# TaNO (P2_1/c): search over biaxial strain in the (001) plane for a target band gap

Aim of this series: the biaxial strain in the (001) plane giving TaNO (P2_1/c) a band gap of 1.31 eV within 0.03 eV, found from runs with PBEsol in SIESTA 5.4.2. Structures used here came from an earlier relaxation with PBE. Only the settings -4.5, -3, -1.5 and 0 % were available for runs.

First run at −1.5 %: 1.77 eV. Since the value was too high and one run gave no direction, the next run was placed at 0 %. Result: 1.84 eV.

The last step went the wrong way, so the next run was at −4.5 %, on the other side. It gave 1.32 eV. The search ended here, since the result was inside the tolerance. Total: three runs.

The runs were as follows, in the order they were done.

| strain (%) | band gap (eV) |
|---|---|
| −1.5 | 1.77 |
| 0 | 1.84 |
| −4.5 | 1.32 |